# Finding the pressure that gives BaAl2SnO6 (P4/mmm) a chosen volume per atom

Using SIESTA with LDA, we search for the pressure at which BaAl2SnO6 (P4/mmm) reaches a volume per atom of 10.247 Å³, within 0.030 Å³. Calculations are available only at the following settings: 0, 4, 8 and 12 GPa.

The search begins at 8 GPa, where the result is 10.055 Å³. The value so far is too low. Since pressure lowers the volume per atom, the next setting should lie on the side this indicates, so we try 0 GPa. It gives 10.460 Å³.

A straight line through the last two runs reaches the target at about 4.2 GPa. The nearest available setting is 4 GPa, which gives 10.247 Å³. That is close enough to 10.247 Å³, and the search stops after three runs.